Crystals of three elements: selection of a crystal with a given density of states near the Fermi level

This search concerns 13 crystals of three elements, of which one with a density of states near the Fermi level within 0.03 states/eV per atom of 0.22 states/eV per atom is to be found. Each candidate is evaluated separately in Quantum ESPRESSO with rev-vdW-DF2. The table below lists the candidates together with their mean atomic mass, which is available beforehand.

```
candidate  structure  mean atomic mass (u)
TaSnTe4        P-6m2                135.01
MoSbI          P-6m2                114.87
ZnSiTe3          R3m                 95.25
ZrPt2Se6       P-3m1                106.13
Si2Pb3C3        P3m1                 89.23
GePb3C4         Pmm2                 92.78
InAuO2          P4mm                 85.95
TiMoSe4        P-3m1                 76.62
CdSiF6        P4/mmm                 31.81
Si2GeC2          R3m                 30.56
IrSO            P3m1                 80.09
Tl2PbC2        P-3m1                128.00
ReMoSe4        P-6m2                 99.67
```

Among crystals of three elements, a higher mean atomic mass has mostly been found together with a higher density of states near the Fermi level in earlier results, and the search is guided accordingly.

1. Starting with MoSbI, a value of 1.09 states/eV per atom was obtained.
2. Since the value was above the target, Si2GeC2 was tried next, with a lower mean atomic mass of 30.56 u. The result was 0.23 states/eV per atom.

The result lies within the tolerance, and the crystal is taken as the one that was looked for.